**Selecting a crystal with a target effective electron mass from crystals that contain titanium**

We searched 10 crystals that contain titanium for a crystal whose effective electron mass equals 1.3 mₑ to within 0.1 mₑ, calculating one candidate at a time with r2SCAN+D3(BJ) in the unnamed plane-wave code.

The table below gives the band gap for each candidate, as obtained in previous calculations.

| candidate | structure | band gap (eV) |
|---|---|---|
| MgTiZnSnO6 | R3 | 3.3 |
| ZrHf4Ti3S16 | P-3m1 | 0.6 |
| TiCd2SiO6 | Fm-3m | 1.2 |
| ZrTiZn2O6 | C2/m | 2.7 |
| SrMgTi2O6 | Fm-3m | 2.4 |
| LaTi2AuO6 | P4/mmm | 1.5 |
| ZrTiSe2S4 | Pm | 0.6 |
| TiO2 | P6_222 | 3.9 |
| TiSnSe2S2 | P3m1 | 0.3 |
| TiGeO4 | P6_3mc | 4.9 |

Earlier results for crystals that contain titanium had shown a tendency for those with a larger band gap to have a larger effective electron mass as well, and the search made use of this.

For ZrHf4Ti3S16, the first crystal calculated, the result was 0.8 mₑ. The next candidate, LaTi2AuO6, was chosen for its larger band gap of 1.5 eV, because the previous value was too low. It gave 0.5 mₑ. With LaTi2AuO6, the value departed from the target, contrary to the guide. Since the band gap was evidently not the only influence, more candidates were tried. As the last result was too low, the search moved to a larger band gap and took ZrTiZn2O6 (2.7 eV), giving 1.3 mₑ. With this result, the crystal that was looked for had been found.